We want the biaxial strain in the (0001) plane that brings the density of CoCuAg2 (P-6m2) to 9.42 g/cm³, allowing 0.01 g/cm³ either way. Calculations with PBE in GPAW settle this. The workflow supports runs at -0.5, 0, +0.5 and +1 % and at no other settings.

Our first run is at 0 % and gives 9.48 g/cm³. So far the result is too high. We know that stretching a crystal usually lowers its density, and that points the search toward +1 %. The run with +1 % gave 9.36 g/cm³.

Drawing a straight line through the last two results puts the target at about +0.50 %. We run at +0.5 %, the closest setting available, and get 9.42 g/cm³. This is close enough to the target of 9.42 g/cm³, and the search ends after three runs.